We wish to determine the strain along [010] under uniaxial stress for which Ti3MoN2 (Imm2) has a density of 6.063 g/cm³, allowing a tolerance of 0.005 g/cm³. Each trial is a calculation with PBEsol, carried out in VASP 6.6.1. The admissible settings for a run are -1.5, -0.75, 0, +0.75 and +1.5 %. No other values can be treated.

At -1.5 %, the initial run gives 6.124 g/cm³. Because stretching a crystal usually lowers its density, a result that is too high tells us on which side of the current setting to look. The next run uses -0.75 % and yields 6.098 g/cm³. A straight line through the last two runs reaches the target at about +0.26 %. The nearest available setting is 0 %, which gives 6.074 g/cm³. The last step went in the right direction but not far enough, so we go further, to +0.75 %. This gives 6.049 g/cm³. We conclude that the target of 6.063 g/cm³ cannot be met with the available settings. It falls between the results for 0 % and +0.75 %, neighbours in the list, and both miss the tolerance. The closest result, 6.074 g/cm³, belongs to 0 %. A linear fit between the two points reaches the target at about +0.33 %.